Aim: among 10 crystals that contain silver, find one with a mean nearest-neighbour distance of 2.9852 Å, within 0.0200 Å. Candidates are calculated one by one with MACE-MPA-0 in MACE 0.3.16.

The mean atomic mass of each candidate is already known:

| candidate | structure | mean atomic mass (u) |
|---|---|---|
| Ca2Ag2SbAs | Pmm2 | 82.10 |
| CoCu2Ag | C2/m | 73.47 |
| AgPd2Sn | Pmm2 | 109.86 |
| CdAgAuSiS4 | I-4 | 71.70 |
| Ag3Sn | Pmmn | 110.58 |
| Co8Ag3Ir3 | P3m1 | 97.98 |
| Co2Cu3AgSn2 | R3m | 81.72 |
| Ni2AgGe | Heusler | 74.47 |
| K2AgI3 | P-3m1 | 94.46 |
| Co2NiAg | P4/mmm | 71.11 |

Earlier results for crystals that contain silver show that a higher mean atomic mass mostly goes with a larger mean nearest-neighbour distance, which guides the choice. Co2NiAg comes first. Its mean nearest-neighbour distance is 2.5785 Å. Since the result falls short of the target, the next candidate is chosen with a higher mean atomic mass. This is Co8Ag3Ir3, with a mean atomic mass of 97.98 u, and its calculation yields 2.5485 Å. Against the rule of thumb, Co8Ag3Ir3 lands further from the target. The mean atomic mass alone does not decide the result, and the search continues. To go up, the next choice is Ag3Sn, whose mean atomic mass of 110.58 u is higher. It gives 2.9875 Å. With this result the search has found its crystal, after three runs.